The task: find the biaxial strain in the (0001) plane at which RbC8 (P6/mmm) has a mean nearest-neighbour distance of 1.612 Å, to within 0.003 Å. Each run is a PET-MAD-S 1.6 calculation in UPET. Keep in mind that runs can be done at -2, -1, 0, +1 and +2 % and nowhere in between.

At -2 %, the first result is 1.598 Å.

The current value is too low. Since stretching a crystal usually moves its atoms apart, we choose -1 %, and the result is 1.611 Å. That is close enough to 1.612 Å, so we stop.